Pressure required for a target lattice parameter b in CaHf2PbO6 (Amm2)

For CaHf2PbO6 (Amm2), the pressure that gives a lattice parameter b of 8.02 Å within 0.01 Å is determined with r2SCAN, using VASP. Runs are possible only at the following settings: 0, 2.5, 5 and 10 GPa.

The initial calculation is performed at 0 GPa and yields 8.07 Å. Because pressure usually shortens the lattice parameters, and the value so far is too high, the search was moved to 5 GPa. A value of 7.98 Å was found. A linear estimate from the last two runs places the target at about 2.8 GPa. The run is made at 2.5 GPa, the nearest available setting, and gives 8.03 Å. The result is close enough to 8.02 Å, so the search is ended. In total, three runs were made.